The aim is to find the thickness of a film with (100) faces that brings the electron affinity of Cs2Se3 (Cmc2_1) to 3.02 eV with a tolerance of 0.03 eV. Calculations are carried out at the PBEsol level in CP2K. Prior to these calculations, all structures were relaxed using PBE. The search is restricted to the discrete settings 4.1, 8.1, 12.2 and 16.2 Å.

The search begins at 12.2 Å, where the value is 3.55 eV.

With the result too high and only one point available, the trend cannot be inferred, so we also calculate at 4.1 Å, obtaining 3.02 eV. Agreement with 3.02 eV is thus achieved within the tolerance, concluding the search after two runs.